Which of 8 crystals that contain tellurium has a band gap of 1.5 eV, within 0.1 eV? To answer this, the band gap is computed with MS2, using GPAW, for one candidate at a time. From earlier calculations, the formation energy is known for every candidate. The values are shown below.

| candidate | structure | formation energy (eV/atom) |
|---|---|---|
| Cd4TeSeS2 | Cm | −0.545 |
| Ge4TeSe3 | R3m | −0.146 |
| Hg4TeSeS2 | Cm | −0.164 |
| AlGaCdTe4 | I-4 | −0.422 |
| PdTe | rock salt | −0.333 |
| LiInTe2 | P-4m2 | −0.647 |
| Ga2CdTe4 | I-4 | −0.357 |
| Cd2TeSe | R3m | −0.474 |

In earlier results for crystals that contain tellurium, those with a higher formation energy mostly had a smaller band gap. The search relies on this trend when choosing candidates.

1. The search begins with AlGaCdTe4, and the calculation gives 1.7 eV.
2. The result lies above the target, so the search turns to Ga2CdTe4, whose formation energy of −0.357 eV/atom is higher. Its calculated value is 1.5 eV.

Since this result is within the tolerance of the target value, the search among the candidates is complete.